## Choosing among crystals that contain aluminium to match a set band gap

Which of 11 crystals that contain aluminium has a band gap of 3.17 eV, to within 0.07 eV? Calculations with MS2 in VASP 6.6.1, one candidate at a time, answer this. The formation energy of each candidate is already known from earlier calculations and is listed below.

| candidate | structure | formation energy (eV/atom) |
|---|---|---|
| AlGa2Sb2As | Imm2 | -0.225 |
| AlTc2 | I4/mmm | -0.422 |
| CaAl2 | I4/mmm | -0.124 |
| AlRu | R-3m | -0.338 |
| YAlO3 | P3m1 | -3.195 |
| AlGaSbAs | R3m | -0.310 |
| AlSb2As3 | I-4m2 | 0.098 |
| Al3GaAs2P2 | Pm | -0.596 |
| Al2InSb2As | P3m1 | -0.208 |
| ScAl2In2N5 | R3m | -0.818 |
| NbAlPb2O6 | Pmm2 | -2.244 |

Earlier results for crystals that contain aluminium show that those with a higher formation energy mostly have a smaller band gap, which guides the choice.

1. We start with Al3GaAs2P2, which gives 1.78 eV.
2. The value falls short of the target, which points to a lower formation energy. The next candidate is NbAlPb2O6, with -2.244 eV/atom, giving 1.79 eV.
3. Since the value is too low, a crystal with a lower formation energy comes next. That is YAlO3, at -3.195 eV/atom, and it yields 3.18 eV.

That makes this the crystal we were after, and the search is complete.